Using UPET 0.3.1 at the PET-MAD-S 1.6 level, I search 10 crystals of space group P-3m1 that contain bromine for a formation energy of −1.592 eV/atom, with a tolerance of 0.040 eV/atom, calculating one candidate at a time.

Earlier calculations give the mean nearest-neighbour distance for each candidate, as summarised below.

| candidate | mean nearest-neighbour distance (Å) |
|---|---|
| Ba2MgBr6 | 3.020 |
| KAgBr2 | 3.013 |
| Al2GaBr9 | 2.514 |
| K2AgBr3 | 3.108 |
| KAuBr2 | 3.006 |
| Cs2NaBr3 | 3.349 |
| CuAg2Br3 | 2.783 |
| Na2CuBr3 | 2.830 |
| CsTlBr2 | 3.444 |
| Rb2LiRhBr6 | 2.745 |

In earlier results for crystals of space group P-3m1 that contain bromine, candidates with a larger mean nearest-neighbour distance mostly showed a lower formation energy. I choose the next candidate accordingly.

I begin with KAuBr2 and find a formation energy of −0.936 eV/atom.

With the result above the target, I move to Cs2NaBr3, whose mean nearest-neighbour distance of 3.349 Å is larger. The calculation gives −2.007 eV/atom.

Drawing a straight line through the two most recent results, I place the target at a mean nearest-neighbour distance of about 3.216 Å. Among those left, K2AgBr3 (3.108 Å) lies nearest and gives −1.556 eV/atom.

I therefore take this crystal as the one I was looking for, since its result meets the target within the tolerance. In total I made three runs.